At what biaxial strain in the (0001) plane does the effective hole mass of Sc4GeTe7 (P-3m1) reach 0.444 mₑ, within 0.008 mₑ? Calculations with rev-vdW-DF2 in Quantum ESPRESSO answer this. Calculations can be done for -0.8, 0, +0.8 and +1.6 % and for no other setting.

We start at 0 % and get 0.387 mₑ. The value is too low. One run cannot tell the direction. We try -0.8 % next and get 0.356 mₑ. By a linear estimate, the target lies at about +1.47 %. The closest available setting is +1.6 %, and it gives 0.511 mₑ. A straight line through the last two runs reaches the target near +0.56 %. The nearest available setting is +0.8 %, which gives 0.439 mₑ. Close enough to the target of 0.444 mₑ. The search ends after four runs.